## Memo: biaxial strain in the (110) plane needed to reach a target minimum direct gap for Sr2TaGaO6 (Fm-3m)

Question: at which biaxial strain in the (110) plane does the minimum direct gap of Sr2TaGaO6 (Fm-3m) reach 3.78 eV, within 0.01 eV? Calculations with PBE in CP2K 2026.2 are used to answer it. Runs are available only at 0, +1, +2 and +3 %.

At 0 %, the starting point, the result is 4.06 eV.

Too high at the extreme setting means every candidate left lies on one side of it. The next run uses +2 % and returns 3.87 eV.

Drawing a straight line through the last two results puts the target near +2.9 %. At +3 %, the nearest setting available, the result is 3.78 eV.

That is within tolerance of the target, so the search stops here.